Which of 12 films that contain indium has an ionisation energy of 6.4 eV, within 0.1 eV? We calculate the ionisation energy for one candidate at a time with LAK in VASP. r2SCAN was used for the relaxation that preceded these calculations. The band gap of every candidate is known from earlier calculations. The table lists them.

| candidate | crystal structure | film | band gap (eV) |
|---|---|---|---|
| In2O3(0001) | R-3c | 12.1 Å | 2.0 |
| In3As2P(100) | Imm2 | 8.5 Å | 1.5 |
| AlIn2As3(010) | Imm2 | 18.9 Å | 1.4 |
| GaInAs2(11-20) | P3m1 | 8.3 Å | 1.7 |
| InSb(110) | zinc blende | 6.9 Å | 0.5 |
| Al2GaIn2P5(11-20) | R3m | 8.0 Å | 2.0 |
| Sc3InN4(100) | I4/mmm | 4.5 Å | 1.7 |
| InBiTe2(11-20) | R-3m | 9.0 Å | 0.4 |
| GaIn4As5(11-20) | R3m | 6.4 Å | 0.8 |
| InAs(110) | zinc blende | 17.2 Å | 1.0 |
| Al3GaInP5(11-20) | R3m | 3.9 Å | 2.7 |
| AlIn2Sb3(11-20) | P3m1 | 9.1 Å | 1.1 |

In films that contain indium, a larger band gap tends to come with a higher ionisation energy. Earlier results show this, and it steers the next pick.

InAs(110) is tried first. Its ionisation energy is 5.2 eV. The result falls short of the target, so a larger band gap is needed. In2O3(0001) has 2.0 eV and gives 6.5 eV. So this crystal is the one. The search took two runs.